We look for the biaxial strain in the (0001) plane at which S (P3_221) has a band gap of 2.30 eV. A difference of 0.01 eV is allowed. The runs use r2SCAN+D4 in VASP 6.6.1. The choice is limited to -0.75, 0, +0.75 and +1.5 %. A run at a setting in between is not possible.

We start at 0 %. The result is 2.25 eV.

The value is too low. We do not yet know the direction, so a second run is made at +1.5 %. The result is 2.33 eV.

We draw a straight line through the last two results. It meets the target near +0.94 %. We run at +0.75 %, the closest setting, and get 2.30 eV.

It is within the tolerance. So three runs were enough to reach the target.